There are 15 crystals that contain bromine to choose from, and the aim is a density of 7.35 g/cm³, within 0.20 g/cm³. Each candidate's density is computed separately at the PBE+D3(BJ) level in GPAW 26.7.0. The table below gives the mean atomic mass of each candidate, which is known in advance.

```
candidate            mean atomic mass (u)
WAsBr (Pm)                          112.9
NbBi2SbBr2 (P-6m2)                  132.1
Cs2InAgBr6 (Fm-3m)                   96.8
TaFeP2Br2 (P-6m2)                    76.4
ZrHfBr4Cl4 (P2)                      73.1
TiIrBr6 (C2/c)                       89.9
AgAuIBr (P3m1)                      127.9
VSbBr8 (P2)                          81.2
Cd2AsBr (P3m1)                       94.9
Ta2Br5Cl3 (Cm)                       86.8
Hf2As2IBr (Pmm2)                    118.9
ZrHf2TiBr4N4 (Fmm2)                  72.6
CdBr2 (R-3m)                         90.7
NbAsBr (P3m1)                        82.6
ZrHfBr3Cl3 (P31m)                    77.0
```

Among crystals that contain bromine, a higher mean atomic mass has generally gone together with a higher density in earlier results. The search makes use of this.

1. First in line is VSbBr8, with a calculated density of 4.41 g/cm³.
2. To raise the result, a candidate with a higher mean atomic mass is needed, and Hf2As2IBr (118.9 u) is calculated next, giving 7.33 g/cm³.

As the value lies within the tolerance of the target, this crystal is the one sought, found after two runs.